Our goal here: a minimum direct gap of 3.33 eV for Mg3ZnO4 (P4/mmm), within 0.01 eV, by choosing the right biaxial strain in the (001) plane. All runs are done with PW91 in SIESTA 5.4.2. The available settings are -2.4, -1.6, -0.8 and 0 %. Nothing in between can be computed.

Starting at -2.4 %, we obtain 3.42 eV. The first run, at the outermost setting, gave a value that is too high. With that, the search can only move in one direction. Next comes -1.6 %, with a result of 3.38 eV. A linear estimate from the last two runs points to about -0.60 %. We take -0.8 %, the closest available setting, and get 3.33 eV. The result lies within the tolerance, which completes the search.

For reference, here are all of the runs in the order they were carried out.

```json
[
  {"strain (%)": -2.4, "minimum direct gap (eV)": 3.42},
  {"strain (%)": -1.6, "minimum direct gap (eV)": 3.38},
  {"strain (%)": -0.8, "minimum direct gap (eV)": 3.33}
]
```